**Finding the pressure that gives Na2La2SbCl5 (I4/mmm) a target lattice parameter a**

The aim is to find the pressure at which Na2La2SbCl5 (I4/mmm) has a lattice parameter a of 6.0499 Å, to within 0.0070 Å. Calculations use vdW-DF-C09 in SIESTA. Calculations can be done at 0, 0.5, 1 and 2 GPa only.

At 0 GPa, the first run gives 6.0711 Å. So far the value is too high. We know that pressure usually shortens the lattice parameters. The search therefore moves to 1 GPa and obtains 6.0032 Å. A straight line through the last two runs reaches the target at about 0.31 GPa. The nearest available setting is 0.5 GPa. It gives 6.0358 Å. Between 0 GPa and 0.5 GPa there is no further setting to try. Their results enclose 6.0499 Å, yet neither is within the tolerance. The closer one is 0.5 GPa, at 6.0358 Å. A linear estimate places the target near 0.30 GPa.